11 films that contain phosphorus are candidates. Goal: ionisation energy 5.61 eV within 0.01 eV. The ionisation energy of each is computed in turn with r2SCAN in the unnamed plane-wave code. Earlier calculations give the following values of band gap for the candidates.

| candidate | crystal structure | film | band gap (eV) |
|---|---|---|---|
| GaAlP2(11-20) | P3m1 | 7.7 Å | 2.13 |
| Al6SbAs3P2(010) | Cm | 6.1 Å | 1.19 |
| Al2Ga2AsP3(010) | Cm | 7.9 Å | 1.58 |
| Ga2PN(11-20) | P3m1 | 7.0 Å | 1.39 |
| GaP(10-10) | wurtzite | 16.6 Å | 1.64 |
| Al3GaP2N2(11-20) | P3m1 | 7.0 Å | 1.83 |
| In4AsP3(11-20) | P3m1 | 10.5 Å | 1.51 |
| Ga5AsP3N(100) | Imm2 | 7.5 Å | 0.77 |
| Ag3PSe4(100) | Pmn2_1 | 7.8 Å | 1.77 |
| Al4SbAsP2(11-20) | R3m | 8.1 Å | 1.23 |
| AlGa2AsP2(11-20) | P3m1 | 7.9 Å | 1.50 |

Earlier results for films that contain phosphorus show that those with a larger band gap mostly have a higher ionisation energy. This guides the choice of candidates.

The first candidate is Ga2PN(11-20), with an ionisation energy of 5.51 eV. The value is too low. Al2Ga2AsP3(010), with a larger band gap of 1.58 eV, comes next and gives 5.72 eV. Linear estimate: target at band gap ≈ 1.48 eV. The closest remaining candidate, AlGa2AsP2(11-20) at 1.50 eV, gives 5.61 eV. This crystal satisfies the search for 5.61 eV. Total: three runs.